For a set of 10 crystals of space group Cm, the task is to find one with a density of 5.51 g/cm³, within 0.04 g/cm³. Candidates are calculated one by one with vdW-DF3-opt2 in Quantum ESPRESSO. The mean atomic mass is already known for each candidate and is listed in the table below.

```
candidate,mean atomic mass (u)
Ba2Sr2CaO5,57.0
AlGaW2S8,60.1
BaSr3CaO5,52.0
In2TeSe,109.1
Au2GeSe3,117.2
Ba3SrCaO5,62.0
Li2GeSe3,53.9
Zn3Al3SbAs2Se3,65.5
Cu2GeSe3,72.8
Zn3Al3Sb2AsSe3,69.4
```

The next candidate was chosen using a trend from earlier results for crystals of space group Cm: a higher mean atomic mass mostly goes with a higher density.

1. Starting with Zn3Al3Sb2AsSe3, the calculated density is 4.58 g/cm³.
2. The value lies below the target. The next candidate, Cu2GeSe3, has a higher mean atomic mass of 72.8 u and gives 5.51 g/cm³.

This is within the tolerance, and the search ended after two runs with this crystal.